For HfTi2TaSi4 (Pmmm) we seek the pressure that brings its density of states near the Fermi level to 0.504 states/eV per atom, allowing a tolerance of 0.004 states/eV per atom. The calculations are run with PBEsol in VASP 6.6.1. The settings at which a run can be made are 0, 4, 8, 12 and 16 GPa, and none besides.

We begin at 0 GPa and obtain 0.574 states/eV per atom. The opening run, at an extreme setting, gave too high a value. That leaves settings on a single side. Next is 8 GPa, with a result of 0.523 states/eV per atom. From a linear estimate, about 11.0 GPa should hit the target. The closest available setting is 12 GPa, and its result is 0.503 states/eV per atom. That result is close enough to the target of 0.504 states/eV per atom, and the search ends after three runs.